Target degree of spin polarisation near the Fermi level: 85 %, within 2 %. Candidates: 9 crystals that contain tellurium. Calculated one by one, LDA (VWN), FLEUR MaX-R8.1. Geometry came from an earlier relaxation with PBE+D3(BJ), not with the method used here. Mean atomic mass for all candidates, known beforehand:

| candidate | mean atomic mass (u) |
|---|---|
| HfVTe4 (P2/m) | 123.31 |
| VPtTe4 (P2/m) | 126.07 |
| VMoTe3S (P3m1) | 93.63 |
| Fe4Te3Se (P4mm) | 85.64 |
| TiVTe4 (P2/m) | 101.53 |
| TaVTe4 (P2/m) | 123.72 |
| Re2TeS3 (P3m1) | 99.37 |
| Ce2TeI2 (R-3m) | 132.33 |
| NbVTeS3 (P3m1) | 61.27 |

Earlier results on crystals that contain tellurium: mean atomic mass and degree of spin polarisation near the Fermi level mostly rise together. A higher mean atomic mass usually means a higher degree of spin polarisation near the Fermi level. This guides which candidate to try. Started with Re2TeS3. Got 7 %. Under target, so higher mean atomic mass next. Candidate Ce2TeI2, mean atomic mass 132.33 u. Result: 84 %. This crystal is the one we wanted. Search done after two runs.